We searched 8 crystals that contain germanium for a mean nearest-neighbour distance of 2.731 Å (tolerance 0.030 Å), calculating one candidate after another with HSE12s in the unnamed code. Each candidate's mean atomic mass, already known, is given below.

| candidate | mean atomic mass (u) |
|---|---|
| Mg2Ge3 (C2/m) | 53.30 |
| Si2GeC (P-4m2) | 35.20 |
| Zn2Ge3 (C2/m) | 69.73 |
| Al2Ge3 (Fmmm) | 54.37 |
| Si4GeC3 (P-43m) | 27.63 |
| Si4Ge3C (P-43m) | 42.78 |
| Cd2Ge3 (C2/m) | 88.54 |
| SiGe (zinc blende) | 50.36 |

Earlier results for crystals that contain germanium suggest that the mean nearest-neighbour distance is mostly larger where the mean atomic mass is higher, and the search uses this as a guide. We began with Si2GeC, which gives 2.069 Å. Since the value falls short, we chose Zn2Ge3, with a higher mean atomic mass of 69.73 u, and obtained 2.609 Å. The result is below the target, so we moved to Cd2Ge3, whose mean atomic mass is higher at 88.54 u. It gives 2.741 Å. This is the crystal sought, so the search ends here.